The task in this exercise is to find the strain along [001] under uniaxial stress that brings the uniaxial stress of Hf3TiNb2N6 (C2/m) to 7.37 GPa, to within 0.90 GPa, using PBE as implemented in VASP. Calculations are available only at the following settings: -3, -1.5, +1.5 and +3 %.

We begin at -1.5 % and obtain -5.43 GPa. So far the result is too low. We know that more stretching needs more tensile stress. Following that, the next run uses +3 % and yields 9.74 GPa.

The target lies between the results at -1.5 % and +3 %, so we try +1.5 %, which lies between them. It gives 5.04 GPa. Both neighbours, +1.5 % and +3 %, miss the target of 7.37 GPa, although it lies between their results. The nearer is +1.5 %, with 5.04 GPa. By linear interpolation, the target would be met at about +2.2 %.